### Finding the biaxial strain in its plane that gives LaBiS2O (single layer) a target ionisation energy

The question here is at which biaxial strain in its plane the ionisation energy of LaBiS2O (single layer) reaches 5.49 eV, within 0.01 eV, and we answer it with PBE calculations in Quantum ESPRESSO. Runs are only possible at the following settings: 0, +1, +2 and +3 %.

The first run, at 0 %, gives 5.30 eV. The first run used the setting at the very end of the range, and its result came out too low. That leaves only the settings on one side of it, so the next run used +1 %, which gave 5.37 eV. A straight line through the last two runs reaches the target at about +2.7 %. The nearest available setting is +3 %, and it gives 5.48 eV. This lies within the tolerance of the target, so the search ends here, after three runs.